Among 12 single layers, we look for an electron affinity of 5.72 eV, with a tolerance of 0.10 eV. The electron affinity is calculated with r2SCAN in GPAW, one crystal after another. All calculations start from structures relaxed with PBEsol.

For each candidate the band gap is already known from earlier calculations:

```
candidate  band gap (eV)
YBrO               5.439
MgBi2Se4           1.119
NaGaI4             1.283
GeO                2.627
Hf2TiSnS8          0.845
CdI2               2.967
PbS                1.956
MnBi2S4            1.286
ZnSiCl6            4.399
ZrTe2O8            3.390
Na2SnH6O6          4.732
MgAl2Se4           1.973
```

In earlier results for single layers, a larger band gap usually came with a smaller electron affinity. The search makes use of this. We start with MgAl2Se4, which gives 3.20 eV. That falls short. A crystal with a smaller band gap is next, namely Hf2TiSnS8 at 0.845 eV, giving 5.76 eV. This crystal meets the target of 5.72 eV, so the search stops after two runs.